This search varies the strain along [0001] under uniaxial stress for ReB2 (P6_3/mmc) until its product of resistivity and mean free path comes within 0.008 ×10⁻¹⁶ Ω m² of 10.949 ×10⁻¹⁶ Ω m². Each run uses PBEsol in VASP. Runs are possible only at -1, -0.5, 0, +0.5 and +1 %.

At -1 %, the first result is 10.998 ×10⁻¹⁶ Ω m². The first run uses the setting at one end of the range and gives a value that is too high. Only settings on one side remain, so 0 % comes next. It gives 10.922 ×10⁻¹⁶ Ω m². A linear estimate places the target at about -0.36 %. Since -0.5 % is the nearest available setting, the next run uses it and gives 10.954 ×10⁻¹⁶ Ω m². This lies within the tolerance, so the search ends after three runs.